We want the volume per atom of FeTe2 (Pnnm) to come to 17.8 Å³, within 0.2 Å³, and ask which share of Te replaced by Se achieves this. The answer comes from r2SCAN calculations in VASP. The choice is restricted to 0, 25, 50, 75 and 100 %, since these are the only settings at which a run can be made.

We begin at 0 % and obtain 21.1 Å³. An extreme setting was used first, and it produced a value above what we want. The search can only go one way from there. The next run, with 50 %, gives 18.8 Å³.

By a straight-line estimate from the two latest runs, we need about 72 %. The closest setting is 75 %, which gives 17.7 Å³. This meets the tolerance, and no further runs are needed.

For reference, every run from the steps above is collected in the following table, in the order in which it was made.

```
share replaced (%)  volume per atom (Å³)
0                                   21.1
50                                  18.8
75                                  17.7
```